SiGe2 (P3m1): the strain along [11-20] under uniaxial stress for a given mean nearest-neighbour distance

The task is to find the strain along [11-20] under uniaxial stress at which SiGe2 (P3m1) has a mean nearest-neighbour distance of 2.4133 Å, within 0.0002 Å. The calculations use PBEsol in GPAW. Runs are possible only at -1.5, -0.75, 0, +0.75 and +1.5 %.

At 0 %, the first calculation gives 2.4125 Å. So far the value is too low. It is known that stretching a crystal usually moves its atoms apart. This points to +0.75 % as the next setting. The result is 2.4129 Å.

The linear estimate from the last two runs is about +1.50 %. The next run uses the nearest available setting, +1.5 %, and gives 2.4134 Å. This meets the target of 2.4133 Å. The search took three runs.